Goal: find the pressure that gives Li2TaNbO6 (R-3) a volume per atom of 10.111 Å³, to within 0.040 Å³. Method: PBE in VASP 6.6.1. Only 0, 3, 6, 9 and 12 GPa can be used as settings.

First run: 0 GPa. Result: 10.856 Å³. The value so far is too high. Since pressure lowers the volume per atom, the next setting is 6 GPa. It gives 10.443 Å³.

From the last two runs, a linear estimate gives about 10.8 GPa. The closest setting we can use is 12 GPa. This gives 10.098 Å³. Close enough. The search stops after three runs.